The aim is to find, among 10 crystals that contain beryllium, one whose electronic permittivity is 6.0 within 0.2. Candidates are done one at a time, with r2SCAN in the unnamed code. The table below gives the minimum direct gap of each candidate, taken from earlier calculations.

```
candidate   structure  minimum direct gap (eV)
BeCd3Se2S2       Cmm2                    1.782
Be2InCuS4       I-42m                    2.060
Be5CdTe6         P31m                    2.752
RbBe2BO3F2        R32                    6.772
BeTeO4            I-4                    3.769
MgBe2As2        P-3m1                    2.886
ZnBe3SeS3         R3m                    3.307
Li2BeSnS4         I-4                    3.036
Mg3BeTe4        P-43m                    2.997
MgBeC4           Cmmm                    2.937
```

Earlier results on crystals that contain beryllium give a trend. Where the minimum direct gap is larger, the electronic permittivity is mostly lower. The choice of candidate follows it.

The search starts with Li2BeSnS4. The result is 4.7. Since this falls short of the target, the search moves to a smaller minimum direct gap. Be2InCuS4 has 2.060 eV and gives 6.1. Its value meets the target of 6.0. This is the crystal that was looked for.